# Search among films that contain zinc for a given work function

The question is which of 9 films that contain zinc reaches a work function of 5.26 eV, within 0.05 eV. Candidates are calculated one after another using PBEsol in GPAW.

Each candidate and its mean nearest-neighbour distance, computed earlier:

```json
[
  {"candidate": "ZnCu2(100)", "crystal structure": "I4/mmm", "film": "3.9 Å", "mean nearest-neighbour distance (Å)": 2.4871},
  {"candidate": "Zn2PdPt(001)", "crystal structure": "Cmcm", "film": "8.1 Å", "mean nearest-neighbour distance (Å)": 2.6038},
  {"candidate": "ZnCuTe2(11-20)", "crystal structure": "P3m1", "film": "4.1 Å", "mean nearest-neighbour distance (Å)": 2.4638},
  {"candidate": "CaZn2Ge2(100)", "crystal structure": "P4/nmm", "film": "6.3 Å", "mean nearest-neighbour distance (Å)": 2.6289},
  {"candidate": "Zn2Al3(010)", "crystal structure": "–", "film": "14 Å, Al at the surface", "mean nearest-neighbour distance (Å)": 2.7493},
  {"candidate": "Ti2Zn(001)", "crystal structure": "I4/mmm", "film": "21.4 Å", "mean nearest-neighbour distance (Å)": 2.7189},
  {"candidate": "KZnBi(100)", "crystal structure": "P4/nmm", "film": "9.4 Å", "mean nearest-neighbour distance (Å)": 2.9733},
  {"candidate": "Zn2Al2Sn(010)", "crystal structure": "–", "film": "14 Å, Sn at the surface", "mean nearest-neighbour distance (Å)": 2.7464},
  {"candidate": "Ca2ZnN2(100)", "crystal structure": "I4/mmm", "film": "8.9 Å", "mean nearest-neighbour distance (Å)": 2.0089}
]
```

Guide for the choice: in earlier results for films that contain zinc, mean nearest-neighbour distance and work function mostly move in opposite directions, a larger mean nearest-neighbour distance with a smaller work function.

1. The search begins with Zn2PdPt(001), whose work function is 4.67 eV.
2. To raise the result, the next crystal has a smaller mean nearest-neighbour distance: ZnCuTe2(11-20), at 2.4638 Å. Its calculation gives 5.28 eV.

This is the crystal sought, and the search ends.